# CoPd3Si4 (Pm): setting density by biaxial strain in the (001) plane

Search over biaxial strain in the (001) plane for CoPd3Si4 (Pm). Target density: 7.43 g/cm³ ± 0.02 g/cm³. Method PBEsol, program unnamed. The available settings are -2.4, -1.2, 0, +1.2 and +2.4 %, and no others can be run.

The starting run, at +1.2 %, yields 7.34 g/cm³. As stretching a crystal usually lowers its density, a value that is too low calls for a step toward -1.2 %. That run gives 7.52 g/cm³. A straight line through the last two runs reaches the target near 0.0 %. Nearest available setting 0 % gives 7.43 g/cm³. This is within tolerance of the target, so the search ends.